Using PBE+D3(BJ) in VASP, we compute the change in volume per atom of 10 point defects in crystals that contain sulfur one by one until a candidate reaches -17.244 % within 0.100 %. Earlier calculations give the following values of distance to the site's neighbours for the candidates.

```
candidate   crystal structure                      defect  mean distance to neighbours (Å)
WMo3Se4S4                P3m1                    6.25% As                             2.51
PtSnS4                   P3m1                       25% N                             2.16
Hf4Se7S                    Cm  Sb-doped, cell of 24 atoms                             2.93
W2SeS3                  P-3m1                    8.33% Nb                             2.50
TaMoTeS3                 P3m1  Br-doped, cell of 24 atoms                             2.68
Mo4TeSe3S4               P3m1  Ta-doped, cell of 36 atoms                             2.59
WSeS                   P6_3mc   P-doped, cell of 24 atoms                             2.41
ZrHf2SeS5                P3m1                     12.5% V                             2.49
TaMoSe2S2                P3m1   I-doped, cell of 24 atoms                             2.81
WMoS4                   P-6m2   P-doped, cell of 24 atoms                             2.42
```

For point defects in crystals that contain sulfur, a larger distance to the site's neighbours mostly goes with a larger change in volume per atom in earlier results. We use this trend to choose the next candidate.

Our first calculation, for ZrHf2SeS5 with 12.5% V, gives -1.660 %. The value exceeds the target. We therefore choose PtSnS4 with 25% N, whose distance to the site's neighbours is smaller at 2.16 Å, and obtain -17.287 %. This crystal is therefore the one we look for, and the search ends.